For BaSrTi2O6 (R3m), the band gap should reach 2.18 eV, within 0.01 eV. The task is to find the biaxial strain in the (0001) plane at which this happens. Each run is a PBEsol calculation in the unnamed plane-wave code. The calculations can only be done at -2, -1, 0, +1 and +2 %.

The search begins at 0 %. Here the result is 2.13 eV. This is too low. One result is not enough to tell which way to change the setting. I therefore tried -1 %, which gives 2.06 eV.

Following a straight line through the last two points, the target lies near +0.7 %. The next run is therefore at +1 %. It gives 2.19 eV. This result is within the tolerance of the target. The search ends here.

All runs are collected in the following table. They appear in the order in which they were done.

```
strain (%),band gap (eV)
0,2.13
-1,2.06
1,2.19
```